At what biaxial strain in the (001) plane does the density of states near the Fermi level of Fe (I4/mmm) come to 1.11 states/eV per atom, within 0.01 states/eV per atom? To find out, calculations were run with r2SCAN in VASP 6.6.1. Calculations are available only at the settings -1.5, -1, -0.5 and 0 %.

Starting at -1.5 %, the calculation produces 1.01 states/eV per atom. The result of the first run, made at an end of the range, is too low. Only settings on one side are left, and -1 % comes next, giving 1.04 states/eV per atom.

The last two results, joined by a straight line, point to about +0.17 %. Since the nearest available setting is 0 %, the next run is made there. It gives 1.11 states/eV per atom. Since this value is within the tolerance of the target value, no further runs are needed.